The question is at which pressure the density of ZrAs (P6_3/mmc) reaches 6.73 g/cm³, to within 0.04 g/cm³. We answer it by calculation with r2SCAN in VASP 6.6.1. The calculations are limited to a fixed set of settings, namely 0, 4, 8 and 16 GPa, and no values in between are available.

Starting at 4 GPa, we find 6.93 g/cm³.

The value so far is too high. Since pressure raises the density, the next setting should lie on the side this indicates, and so we take 0 GPa, which gives 6.73 g/cm³.

This result is within the tolerance, so the search is finished.